Aim: find the biaxial strain in the (001) plane at which NaAlSi2O6 (C2/c) has a band gap of 5.411 eV, within 0.020 eV. The runs use PBE in VASP. Worth bearing in mind that runs are limited to -1.5, -0.75, 0, +0.75 and +1.5 %.

Starting at -0.75 %, the result is 5.329 eV. Too low so far. A second run at -1.5 % is needed to see which way to move. Result: 5.421 eV. Inside the tolerance, so no further runs are needed. Two runs in all.